**Search over share of Ga replaced by Sn for a target distance to the site's neighbours in Al2Ga4AsP5 (Cm)**

Goal: a distance to the site's neighbours of 2.537 Å (within 0.008 Å) for Al2Ga4AsP5 (Cm), reached by changing the share of Ga replaced by Sn. Calculations were done with PBEsol in VASP 6.6.1. Calculations could be set up at 0, 8.33, 12.5 and 25 % and at no other settings.

Starting at 0 %, we obtained 2.370 Å. After the first run at the end of the range gave too low a value, the only settings left were on one side of it. We ran 8.33 % next. The result was 2.538 Å. This was within the tolerance, so the search ended after two runs. Exactly 2.537 Å would lie at about 8.28 %, interpolated between the runs.